### Search among crystals of two elements for a crystal with the wanted density

Which of 15 crystals of two elements has a density of 6.30 g/cm³, within 0.20 g/cm³? We calculate the density for one candidate at a time with rev-vdW-DF2 in VASP.

The table below lists the known mean atomic mass for every candidate.

\begin{tabular}{lr}
\hline
candidate & mean atomic mass (u) \\
\hline
GeSe (rock salt) & 75.8 \\
BP (Fmm2) & 20.9 \\
SnS (Cmcm) & 75.4 \\
GeS (wurtzite) & 52.3 \\
MoSe2 (CdI2 type) & 84.6 \\
Te2C (Cmce) & 89.1 \\
Nb2P3 (P-6m2) & 55.7 \\
CuS (P6\_3/mmc) & 47.8 \\
SnS (Pnma) & 75.4 \\
TiTe2 (CdI2 type) & 101.0 \\
Mg4Pd (Ccce) & 40.7 \\
WS3 (P6/mmm) & 70.0 \\
Zn3Mo (Cu3Au type) & 73.0 \\
MnBr2 (rutile) & 71.6 \\
Ta2C (CdI2 type) & 124.6 \\
\hline
\end{tabular}

For crystals of two elements, earlier results indicate that the mean atomic mass and the density mostly rise together. The search therefore picks candidates by their mean atomic mass. The search begins with MnBr2. Its density comes out at 4.46 g/cm³. This is too low, so the next candidate has a higher mean atomic mass: Te2C, at 89.1 u. It gives 4.58 g/cm³. Since the value is too low, the next choice is TiTe2, with a higher mean atomic mass of 101.0 u. The calculation returns 6.33 g/cm³. With this result, the crystal matches the target, and the search finishes.